Finding the share of O replaced by Se that gives BaWO4 (I4_1/a) the wanted distance to the site's neighbours

The task is to find out at which share of O replaced by Se the distance to the site's neighbours of BaWO4 (I4_1/a) equals 2.3180 Å, within 0.0020 Å, using calculations with PET-OMAD-S in UPET. The available settings are 0, 3.12, 6.25 and 12.5 %, and runs can only be done at these values.

For a start, we try 12.5 %, which gives 2.3230 Å. Here is what we know so far: the first run used the end of the range, and its value is too high. The remaining settings all lie on one side of it. Trying 3.12 % next, we get 2.2999 Å. The target lies between the results at 3.12 % and 12.5 %, so the next run is at 6.25 %, which lies between them. It gives 2.3109 Å. Between 6.25 % and 12.5 % there are no other settings to try, and the target of 2.3180 Å falls between their results. Neither result is within the tolerance, though. The best we have is 12.5 %, at 2.3230 Å. A straight-line estimate puts the target at about 9.9 %.